To find out which pressure gives KNbO3 (P4mm) a shortest interatomic distance of 1.881 Å, within 0.002 Å, we carry out a series of PBEsol calculations in the unnamed code. Calculations are available only at the following settings: -2, 0, 0.3, 0.7, 1.5, 3, 5 and 7.5 GPa.

A first calculation at 1.5 GPa yields 1.866 Å.

Being below the target, this result calls for a second run to find the trend. At 7.5 GPa we obtain 1.882 Å.

That is close enough to the target of 1.881 Å, and the search stops.